The search looks among 12 crystals of space group R-3m for one with a density of 4.50 g/cm³, within 0.20 g/cm³. Each candidate is calculated in turn with r2SCAN+SOC in the unnamed code. For all candidates, the mean atomic mass is known in advance. The values are as follows.

```
candidate,mean atomic mass (u)
ZrHfC2,73.4
ZrNbC2,52.0
ZrVC2,41.5
Ag3P,88.6
ZrTaC2,74.0
WB3,54.1
Nb2AlC,56.2
GaCuO2,41.3
LaHfN2,86.4
TaNbC2,74.5
InCuTe2,108.4
Ti2AlC,33.7
```

In crystals of space group R-3m, the mean atomic mass and the density mostly rise together, as earlier results show. Those with a higher mean atomic mass thus tend to have a higher density. This guided the search.

1. The first calculation, for ZrVC2, gives 6.34 g/cm³.
2. The value is too high. The search moves to a lower mean atomic mass. Ti2AlC, with 33.7 u, gives 4.02 g/cm³.
3. A straight line through the two latest results points to a mean atomic mass near 35.3 u. GaCuO2 has a mean atomic mass of 41.3 u, the closest among those left. The result is 6.30 g/cm³.

Of the values computed in three runs, the one for Ti2AlC (4.02 g/cm³) came closest. By those results and the search rule, the wanted crystal should have a mean atomic mass between 33.7 u and 41.3 u. No untried candidate falls there, so the search ends without a result.